Using r2SCAN in the unnamed plane-wave code, we search for the pressure that gives LaS (rock salt) a phonon-limited resistivity at 300 K of 16.86 μΩ cm, within 0.08 μΩ cm. Only the settings 0, 0.5, 1, 1.5 and 2 GPa were available for the calculations.

The search begins at 0 GPa, with a result of 18.15 μΩ cm. Because the starting setting was already at the edge of the range, a result that is too high leaves the search with only one direction to move in. Trying 1 GPa next gives 17.28 μΩ cm.

Going by a straight line through the last two runs, the target lies at about 1.48 GPa. So the next run is at 1.5 GPa, the nearest possible setting, which gives 16.88 μΩ cm. The result at 1.5 GPa, 16.88 μΩ cm, is close enough to 16.86 μΩ cm, and the search ends after three runs.